Question: at what share of Ge replaced by Si does the density of GeSeS (Pc) reach 4.3 g/cm³, within 0.1 g/cm³? I answered this with LDA calculations in GPAW 26.7.0. The setting can only take the values 0, 25, 50, 75 and 100 %.

Starting at 50 % gives 3.9 g/cm³. Too low. With a single point the direction is unknown, so a second run at 75 %: 3.6 g/cm³. From a linear estimate the target lies at about 17 %, so next is 25 %, the closest available. It gives 4.1 g/cm³. A straight-line estimate through the last two runs gives about 5 %. Running the nearest setting, 0 %, yields 4.3 g/cm³. This meets the target within the tolerance. Total: four runs.